The pressure is sought at which the change in volume per atom of Y3AlO6 (R3) comes to -7.0 %, to within 0.3 %. Runs use r2SCAN with VASP 6.6.1. The entries for this crystal cover 3, 6, 9 and 12 GPa and no other settings.

A first calculation at 6 GPa yields -3.8 %. The value is above the target. With one point the direction is unknown, so the next run is at 12 GPa, giving -7.1 %. With this run the target of -7.0 % is reached within the tolerance, after two runs in all. The runs, interpolated, place exactly -7.0 % near 11.82 GPa.